Question: at which strain along [001] under uniaxial stress does the minimum direct gap of WMo3S8 (Cm) reach 1.841 eV, within 0.005 eV? Calculations with HSE03 in the unnamed plane-wave code are used to answer it. The crystal structures were relaxed beforehand with PBE+D3(BJ). Runs are possible only at the following settings: 0, +0.5, +1 and +1.5 %.

A first calculation at 0 % gives 1.942 eV. Because the starting setting lies at the edge of the range and its result is too high, the remaining settings all lie on one side. Of these, +0.5 % is run next and yields 1.921 eV. The direction was right, the step too short. A run at +1 % gives 1.878 eV. By a linear estimate through the last two points, the target lies at about +1.43 %. The next run uses +1.5 % and yields 1.838 eV. The value is within the tolerance. The search ends.